Worked example: tuning the lattice parameter b of GeSn2C (Pmn2_1) through the pressure

Using UPET and PET-OMat-S, we search for the pressure at which GeSn2C (Pmn2_1) reaches a lattice parameter b of 8.04 Å within 0.01 Å. Calculations are available only at the following settings: 0, 1, 2 and 3 GPa.

We begin at 0 GPa and obtain 8.10 Å. So far the result is too high. We know that pressure usually shortens the lattice parameters. Following that, the next run uses 1 GPa and yields 8.07 Å.

Next, a straight line through the two latest points suggests about 2.0 GPa. The nearest available choice, 2 GPa, yields 8.04 Å. Here the result meets the target within the tolerance, and the search is complete after three runs.